## Looking through crystals that contain manganese for the target maximum atomic spin moment

We search 12 crystals that contain manganese for one with a maximum atomic spin moment of 2.444 μB, give or take 0.090 μB, running LDA in GPAW 26.7.0 for one candidate at a time. The structures come from an earlier relaxation with r2SCAN, a different method from the one used here.

The table lists the density of states near the Fermi level of every candidate, taken from earlier calculations.

```json
[
  {"candidate": "Mn3Ge", "structure": "Cu3Au type", "DOS within 0.2 eV of the Fermi level (states/eV per atom)": 1.6},
  {"candidate": "Mn3Ge", "structure": "P6_3/mmc", "DOS within 0.2 eV of the Fermi level (states/eV per atom)": 1.6},
  {"candidate": "Mn5FeSn2", "structure": "Amm2", "DOS within 0.2 eV of the Fermi level (states/eV per atom)": 1.1},
  {"candidate": "Mn4Ga5Ni", "structure": "P4/mmm", "DOS within 0.2 eV of the Fermi level (states/eV per atom)": 0.5},
  {"candidate": "Mn6AlNi", "structure": "Pm-3", "DOS within 0.2 eV of the Fermi level (states/eV per atom)": 1.9},
  {"candidate": "Mn4In5Ni", "structure": "P4/mmm", "DOS within 0.2 eV of the Fermi level (states/eV per atom)": 0.8},
  {"candidate": "MnGa4Ir3", "structure": "Im-3m", "DOS within 0.2 eV of the Fermi level (states/eV per atom)": 0.6},
  {"candidate": "Mn2Sb", "structure": "P4/nmm", "DOS within 0.2 eV of the Fermi level (states/eV per atom)": 1.2},
  {"candidate": "Mn5FeGe2", "structure": "Amm2", "DOS within 0.2 eV of the Fermi level (states/eV per atom)": 1.3},
  {"candidate": "Mn2C", "structure": "I4/mcm", "DOS within 0.2 eV of the Fermi level (states/eV per atom)": 1.3},
  {"candidate": "MnAlSbS", "structure": "R3m", "DOS within 0.2 eV of the Fermi level (states/eV per atom)": 0.2},
  {"candidate": "MnCo2Ge", "structure": "Heusler", "DOS within 0.2 eV of the Fermi level (states/eV per atom)": 0.3}
]
```

For crystals that contain manganese, earlier results link a higher density of states near the Fermi level to a smaller maximum atomic spin moment in most cases. That guides which candidate comes next.

First candidate: Mn3Ge (Cu3Au type). Its maximum atomic spin moment comes out at 2.094 μB.

We need a higher value and turn to Mn5FeGe2, with a lower density of states near the Fermi level of 1.3 states/eV per atom. It returns 2.422 μB.

This is the crystal we want, and the search ends.